**Which of the crystals that contain oxygen has the wanted effective electron mass**

The question is which of 10 crystals that contain oxygen has an effective electron mass of 0.47 mₑ, within 0.02 mₑ. The effective electron mass is calculated with PBE+D3(BJ) in CP2K, one candidate at a time. The crystal structures had been relaxed with PBEsol before these calculations. Earlier calculations already give the minimum direct gap of every candidate. They are listed below.

```
candidate,structure,minimum direct gap (eV)
Zn2GaInO5,P6_3/mmc,1.27
MgZn2CdO4,Cm,0.89
GaBSeO2,Ima2,1.66
SnSiO4,C2,3.18
CaLiGeHO4,P2_1,4.26
CaLiSiHO4,P2_1,5.34
CaLiSnHO4,P2_1,2.92
K6CuAuO2,P-6m2,0.94
NaZnSiHO4,P2_12_12_1,3.60
Li5SbO,F-43m,0.75
```

Among crystals that contain oxygen, a larger minimum direct gap has mostly gone with a larger effective electron mass in earlier results. That guided the choice here.

1. I started with Zn2GaInO5. Its effective electron mass comes out as 0.19 mₑ.
2. Too low. I moved to a larger minimum direct gap with NaZnSiHO4 (3.60 eV), which gives 0.44 mₑ.
3. The linear estimate from the last two results is a minimum direct gap of about 3.88 eV. The closest remaining candidate is CaLiGeHO4, at 4.26 eV, giving 0.47 mₑ.

This is the crystal I was looking for, so the search ends here.